Which of 10 crystals that contain magnesium has a band gap of 6.5 eV, within 0.2 eV? The band gap is calculated with HSE06@PBE in GPAW, one candidate at a time. The crystal structures had been relaxed with LDA before these calculations. The following table lists the candidates and their mean atomic masses, which are already known.

\begin{tabular}{lrr}
\hline
candidate & structure & mean atomic mass (u) \\
\hline
Mg3ZnS4 & P3m1 & 33.3 \\
LiMgBi & half-Heusler & 80.1 \\
Mg2SiGeO6 & R3 & 24.5 \\
Mg4Te3Se & P3m1 & 69.9 \\
MgHf2ZnO6 & R3 & 54.3 \\
MgO2 & Pa-3 & 18.8 \\
MgSiO3 & R-3 & 20.1 \\
Mg2SO & I-42d & 24.2 \\
MgZn2S3 & Cm & 41.9 \\
MgCd2HgTe4 & Pm & 120.0 \\
\hline
\end{tabular}

Since earlier results for crystals that contain magnesium show that those with a higher mean atomic mass mostly have a smaller band gap, the mean atomic mass of each candidate offered a guide to where its band gap would lie.

1. Starting with Mg2SO, the calculation gives 2.3 eV.
2. This is too low, so a crystal with a lower mean atomic mass is next: MgO2, whose mean atomic mass is 18.8 u. It gives 6.6 eV.

With this, the search has found the crystal it was looking for after two runs.